Using PET-OMAD-S in UPET, we searched for the biaxial strain in the (0001) plane giving a strain normal to the plane of 1.37 % for TaNbN2 (P-6m2), to within 0.10 %. Only the settings -2, -1, +1 and +2 % were accessible to the calculations.

At +2 %, the first result was -1.45 %. Because a crystal that is stretched in a plane usually gets thinner across it, and the value so far was too low, we moved to -1 %. It gave 0.69 %. A linear estimate from the last two runs put the target near -2.0 %, so we ran at -2 %, the closest setting available. It gave 1.32 %. The value was within the tolerance, which ended the search.

For reference, the table gives every run in the order it was made.

| strain (%) | normal strain (%) |
|---|---|
| 2 | -1.45 |
| -1 | 0.69 |
| -2 | 1.32 |